For GaInSeS (single layer), the biaxial strain in its plane is varied until the effective hole mass is 0.690 mₑ within 0.005 mₑ. All runs use r2SCAN in GPAW. The settings open to calculation are -0.75, 0, +0.75 and +1.5 %, and no others.

A first run at 0 % yields 0.653 mₑ. Too low. With one run the direction is unknown, so a second run is made at -0.75 %: 0.692 mₑ.

That is close enough to the target, so the search stops here. Between the runs, 0.690 mₑ is reached at about -0.712 % by interpolation.